### Searching crystals that contain aluminium for a given mean nearest-neighbour distance

Among 9 crystals that contain aluminium, we look for one with a mean nearest-neighbour distance of 2.416 Å ± 0.030 Å. Candidates are calculated one by one with PBE+D3(BJ) in CP2K 2026.2. For all candidates, the mean atomic mass is already available:

```
candidate           mean atomic mass (u)
Al4SbPS3 (P-6m2)                   39.65
Al4GaInN6 (Cm)                     31.38
LiAlPbAs2 (Pmmm)                   78.19
Al2Ga2Sb3P (P3m1)                  73.71
Al2InSbAs2 (Imm2)                  73.40
AlB3P4 (Imm2)                      22.91
AlInSbAs (P3m1)                    84.62
Al2In2Sb3As (Cmm2)                 90.48
Al4AsP3 (R3m)                      34.47
```

Guide: among crystals that contain aluminium, earlier results link a higher mean atomic mass with a larger mean nearest-neighbour distance in most cases.

Starting with AlInSbAs, the calculation gives 2.565 Å.

Too high, so next a crystal with a lower mean atomic mass: Al2InSbAs2, at 73.40 u. It gives 2.522 Å.

By a straight line through the last two points, the target lies near a mean atomic mass of 45.74 u. Al4SbPS3, with 39.65 u, comes closest and gives 2.433 Å.

With this result the target 2.416 Å is met, and this crystal is the answer.